### Adjusting biaxial strain in the (010) plane to reach a target volume per atom in ZrTi2VN4 (P2/m)

Calculations at the PET-OMat-S level in UPET 0.3.1 are used here to find at which biaxial strain in the (010) plane the volume per atom of ZrTi2VN4 (P2/m) equals 10.25 Å³, within 0.03 Å³. For now, the runs are limited to the settings -2, -1, 0, +1 and +2 %.

The search begins at 0 %, which gives 10.11 Å³. The value so far is too low. Because stretching a crystal usually gives it more volume, the next run uses +1 %, which gives 10.24 Å³. This lies within the tolerance, so the search ends here.